Searching crystals of space group C2/m that contain oxygen for a target minimum direct gap

The search asks which of 13 crystals of space group C2/m that contain oxygen has a minimum direct gap of 4.191 eV, within 0.090 eV. The minimum direct gap is calculated with WC in SIESTA, one candidate at a time.

For each candidate, the formation energy is already available from earlier calculations and is collected in the table that follows.

```
candidate	formation energy (eV/atom)
Mg2TiGeO6	-2.54
NaLiSc2O4	-3.09
ScAlGa2O6	-2.55
Ga2O3	-2.00
Sr2MgB2O6	-2.96
Ba2LaSbO6	-2.72
LuScO3	-3.61
Ba4ZrSnO8	-3.02
La2ScAlO6	-3.61
LuInO3	-2.56
Y2ScAlO6	-3.59
NaSc2AgO4	-2.68
Ba4TiSnO8	-2.97
```

Earlier results for crystals of space group C2/m that contain oxygen show that those with a higher formation energy mostly have a smaller minimum direct gap, and this guided the choice of candidates.

Calculating Mg2TiGeO6 first yields a minimum direct gap of 2.422 eV. That result is too low, so the next candidate is a crystal with a lower formation energy: Y2ScAlO6, whose formation energy is -3.59 eV/atom. It gives 4.204 eV. That result matches the target of 4.191 eV, so this crystal is the one that was sought.